Memo: biaxial strain in the (001) plane needed to reach a target maximum zone-centre phonon frequency without LO shift for LaS (rock salt)

This memo reports a search for the biaxial strain in the (001) plane at which LaS (rock salt) has a maximum zone-centre phonon frequency without LO shift of 273 cm⁻¹, to within 2 cm⁻¹. All runs use r2SCAN in the unnamed code. Only the following settings can be checked: -2.4, -1.6, -0.8 and 0 %.

First, at -0.8 %: 269 cm⁻¹. That is too low, and one run does not show which way to go. A second run at -2.4 % gives 292 cm⁻¹. The runs at -2.4 % and -0.8 % fall on either side of the target. At -1.6 %, in between, the value is 280 cm⁻¹. Result of the search: no setting found. The target, 273 cm⁻¹, falls between the values for the neighbouring settings -1.6 % and -0.8 %, and neither is close enough. -0.8 % is nearer, at 269 cm⁻¹. Interpolating linearly, the target would be reached at about -1.09 %.

For reference, the runs are tabulated here in the sequence in which they were carried out.

```
strain (%)  max. phonon at Γ, no LO shift (cm⁻¹)
-0.8                                         269
-2.4                                         292
-1.6                                         280
```